For Al5GaN6 (P31m), the strain along [0001] under uniaxial stress is sought at which its maximum zone-centre phonon frequency without LO shift comes to 736.42 cm⁻¹, within 1.00 cm⁻¹, by means of PBEsol calculations performed with VASP. Calculations are available only at -4.5, -3, -1.5 and 0 %, so the answer can be given only in terms of these settings.

Starting at 0 %, the first run returns 723.01 cm⁻¹.

The opening run used a setting at the limit of the range, and its value turned out to be too low. This left only one side of the range open, so the search moved on to -3 %, where the value was 736.44 cm⁻¹.

This falls within the tolerance around the target of 736.42 cm⁻¹, so the search closes after two runs.